**Finding the pressure that gives TiTaRu2 (P4/mmm) the wanted mean nearest-neighbour distance**

I need the pressure at which TiTaRu2 (P4/mmm) has a mean nearest-neighbour distance of 2.673 Å, with a tolerance of 0.001 Å. To find it I ran MACE-MPA-0 calculations in MACE at several settings. Only the following settings can be run: 0, 2, 4 and 8 GPa.

A first calculation at 0 GPa yields 2.681 Å.

It is known that pressure usually brings the atoms closer together. The value I have is too high, so I stepped to 2 GPa on the appropriate side and obtained 2.673 Å.

This meets the target: at 2 GPa the result is 2.673 Å. The search took two runs.